Search over share of Mo replaced by W for a target lattice parameter a of CrMoN2 (P-3m1)

We search for the share of Mo replaced by W that brings the lattice parameter a of CrMoN2 (P-3m1) to 2.8119 Å ± 0.0005 Å, using PET-OMat-S in UPET 0.3.1. Runs are restricted to 0, 25, 50, 75 and 100 %, with no intermediate settings possible.

The search begins at 0 %, with a result of 2.8162 Å. Too high a value from the first run, made at the outermost setting, leaves one side to search. Running 50 % next yields 2.8133 Å. A linear estimate from the last two points gives about 74 %. The closest setting available, 75 %, gives 2.8108 Å. No available setting reaches the target of 2.8119 Å within the tolerance. The target lies between the results at the neighbouring settings 50 % and 75 %, but neither is close enough. The closest is 75 %, with 2.8108 Å. A straight line between the two results reaches 2.8119 Å at about 64 %.